Matching a target bulk modulus within crystals that contain barium

Target: a bulk modulus of 65 GPa, within 6 GPa, among 10 crystals that contain barium. Candidates are computed in turn with PBE in SIESTA.

Earlier calculations give the volume per atom of each candidate:

| candidate | structure | volume per atom (Å³) |
|---|---|---|
| BaSr3 | Fm-3m | 52.929 |
| BaPdO2 | P4/mmm | 16.492 |
| Ba2TaSnO6 | Fm-3m | 15.570 |
| BaF2 | fluorite | 20.250 |
| BaTiO3 | cubic perovskite | 13.083 |
| Ba2ZrSnO6 | P4/mmm | 15.056 |
| Ba4Sr | I4/m | 55.496 |
| BaO2 | I4/mmm | 17.249 |
| BaSnS2 | R-3m | 29.650 |
| Ba2NbAlO6 | Fm-3m | 13.065 |

Among crystals that contain barium, those whose volume per atom is larger have mostly shown a lower bulk modulus in earlier results. The search uses this as a guide. BaTiO3 comes first. Its bulk modulus is 163 GPa. To come down, the next choice is BaSr3, whose volume per atom of 52.929 Å³ is larger. It gives 17 GPa. The result is too low. Next comes BaSnS2, whose volume per atom is smaller (29.650 Å³). It gives 48 GPa. From the last two results, a straight line points to a volume per atom near 16.884 Å³. BaO2 is nearest among those left, with 17.249 Å³, and gives 66 GPa. The result meets the target of 65 GPa, which ends the search with this crystal.